Which of the films with (111) faces comes closest to the wanted surface energy

Which of 14 films with (111) faces has a surface energy of 2.11 J/m², within 0.08 J/m²? The surface energy is calculated with PBE in GPAW, one candidate at a time. The mean nearest-neighbour distance of each candidate is known from earlier calculations and is listed below.

\begin{tabular}{lrrr}
\hline
candidate & crystal structure & film & mean nearest-neighbour distance (Å) \\
\hline
CdAu3(111) & Cu3Au type & 9.7 Å & 2.959 \\
Ni(111) & fcc & 8.1 Å & 2.467 \\
Rb2Se(111) & antifluorite & 4.6 Å & 3.512 \\
Cs2SnI6(111) & Fm-3m & 20.9 Å & 3.189 \\
Au(111) & fcc & 12.0 Å & 2.951 \\
Co(111) & fcc & 8.1 Å & 2.436 \\
In2Pt(111) & antifluorite & 11.2 Å & 2.783 \\
LiCd(111) & Fd-3m & 3.9 Å & 2.688 \\
Rh(111) & fcc & 10.9 Å & 2.688 \\
VPt3(111) & Cu3Au type & 9.0 Å & 2.640 \\
AgSn2(111) & fluorite & 11.8 Å & 2.902 \\
Fe3Pt(111) & Cu3Au type & 8.6 Å & 2.622 \\
K2WCl6(111) & Fm-3m & 17.3 Å & 2.617 \\
ScPt3(111) & Cu3Au type & 6.9 Å & 2.798 \\
\hline
\end{tabular}

Earlier results for films with (111) faces show that those with a larger mean nearest-neighbour distance mostly have a lower surface energy. This guides the choice. Starting with ScPt3(111), the result is 1.75 J/m². This is too low, so a crystal with a smaller mean nearest-neighbour distance is next: LiCd(111), with 2.688 Å. It gives 0.53 J/m². LiCd(111) does not follow the expected trend, since its result lies further from the target. The mean nearest-neighbour distance is not the only influence. The search is continued. To raise the value, a candidate with a smaller mean nearest-neighbour distance is taken: Co(111), at 2.436 Å. The result is 2.06 J/m². The result matches the target of 2.11 J/m² within the tolerance. This crystal is the one looked for.